**Selection among crystals that contain palladium by elastic constant C33**

This section describes a search among 11 crystals that contain palladium for one whose elastic constant C33 equals 313.55 GPa, within 7.00 GPa. Each candidate is calculated individually with PET-OMat-S in UPET 0.3.1.

The mean nearest-neighbour distance of each candidate is known from earlier calculations and is listed below.

| candidate | structure | mean nearest-neighbour distance (Å) |
|---|---|---|
| Ti2AlPd2P | R3m | 2.544 |
| Co7Pd2Sn3 | P3m1 | 2.524 |
| Co3Pd2Si10 | R-3m | 2.343 |
| Co2Ni2Pd | R-3m | 2.478 |
| PdPtTe2 | P-3m1 | 2.820 |
| Ag2AuPd | P-6m2 | 2.859 |
| Ta2PdO6 | P4_2/mnm | 2.019 |
| MnFeNi4Pd2 | P-4m2 | 2.582 |
| FeNi6Pd | P4/mmm | 2.493 |
| InAuPd2 | P4_2/mmc | 2.810 |
| InPdSi | I4mm | 2.719 |

Previous calculations on crystals that contain palladium show a tendency for the elastic constant C33 to be lower when the mean nearest-neighbour distance is larger. This tendency informs the choice of the next candidate.

Co7Pd2Sn3 is taken as the first candidate. The calculated elastic constant C33 is 226.96 GPa. This is too low, so a crystal with a smaller mean nearest-neighbour distance is chosen next: Co3Pd2Si10, with a mean nearest-neighbour distance of 2.343 Å. It gives 170.00 GPa. Contrary to expectation, the result for Co3Pd2Si10 is further from the target. The mean nearest-neighbour distance alone does not account for the behaviour, and the search continues. Since the result falls short of the target, the next candidate should have a smaller mean nearest-neighbour distance. Ta2PdO6, at 2.019 Å, is selected and yields 316.11 GPa. This crystal meets the criterion, and no further candidates need to be examined.